This entry records a search for the biaxial strain in the (001) plane that brings the effective hole mass of CaBHO3 (P2_1/c) to 3.22 mₑ, with a tolerance of 0.05 mₑ. Each run uses PBE in GPAW. The settings open to calculation are limited to -2, -1, 0, +1 and +2 %.

Starting at +1 %, the result is 3.05 mₑ. This lies below the target. To establish the direction, a second run is carried out at +2 %, which gives 2.95 mₑ. The last two runs, joined by a straight line, reach the target at approximately -0.7 %. The next run is therefore at -1 %, which gives 3.54 mₑ. Since the target falls between the values at -1 % and +1 %, 0 % is tried next. It gives 3.24 mₑ. This meets the target within the tolerance, so the search is complete after four runs. An interpolation between the runs puts the point of exactly 3.22 mₑ at roughly +0.11 %.